Which of the crystals of space group C2/m has the wanted minimum direct gap

Among 8 crystals of space group C2/m, I searched for one with a minimum direct gap of 2.46 eV, to within 0.08 eV, calculating candidates one by one with LDA in SIESTA. The geometries come from an earlier relaxation with PBEsol.

Below are the candidates with their known mean atomic mass.

| candidate | mean atomic mass (u) |
|---|---|
| CdSnO3 | 55.8 |
| MgGeO3 | 29.0 |
| In2O3 | 55.5 |
| MgV2O6 | 24.7 |
| Zn2As2O7 | 35.7 |
| Zr3Ti2O10 | 35.3 |
| Rb2CaHfSe4 | 88.2 |
| Y2Si2O7 | 31.5 |

In earlier results for crystals of space group C2/m, the mean atomic mass and the minimum direct gap mostly move in opposite directions, with a higher mean atomic mass usually meaning a smaller minimum direct gap. This guides my choice. The first candidate is Rb2CaHfSe4, and its minimum direct gap comes out as 0.93 eV. That is too low, so I take a crystal with a lower mean atomic mass: CdSnO3, with 55.8 u. It gives 0.65 eV. With CdSnO3 the value went the wrong way, contrary to the rule of thumb. The mean atomic mass alone does not decide it, and I go on. To bring the value up I go to a lower mean atomic mass: MgGeO3 at 29.0 u gives 2.47 eV. That matches the target of 2.46 eV, so the search ends here after three runs.